At what thickness of a hydrogen-capped film with (11-20) faces does the electron affinity of Ge (P6_3/mmc) come to 2.805 eV (within 0.040 eV)? To find out, we ran HSEsol calculations in VASP 6.6.1. All geometries were relaxed with PBEsol beforehand. The available settings are 4, 6, 8 and 10 Å, and no others can be run.

The first result, at 10 Å, is 3.203 eV. The first run already used the setting at one end of the range, and the result came out too high. That leaves only the settings on one side, so the next run uses 8 Å, which gives 3.061 eV.

Right direction, but still short of the target. We continue to 4 Å and get 2.450 eV. The target lies between the results at 4 Å and 8 Å, so we try 6 Å, which lies between them. It gives 2.832 eV. That lands within the tolerance, so we are done after four runs.